On the dependence of the density of ZnCdSeS (Pmm2) on biaxial strain in the (100) plane

For ZnCdSeS (Pmm2), we seek the biaxial strain in the (100) plane that brings the density to 5.02 g/cm³, allowing a deviation of 0.01 g/cm³. The values come from GPAW 26.7.0 calculations with PBEsol. Calculations are available at 0, +0.75, +1.5 and +2.25 % and at no other settings.

At 0 %, the starting point, the result is 5.13 g/cm³.
With the current result too high, the next step follows from the fact that stretching a crystal usually lowers its density. That step is +0.75 %, and its value is 5.09 g/cm³.
Fitting a straight line to the last two runs gives an estimate of about +2.06 % for the target. With +2.25 % as the nearest available setting, the result is 5.00 g/cm³.
The target lies between the results at +0.75 % and +2.25 %, so the next run is at +1.5 %, between the two. It gives 5.05 g/cm³.
No available setting meets the target of 5.02 g/cm³ within the tolerance. It lies between the results for +1.5 % and +2.25 %, which are neighbours, and the nearer one is +2.25 %, giving 5.00 g/cm³. Joining the two results by a straight line gives about +1.95 %.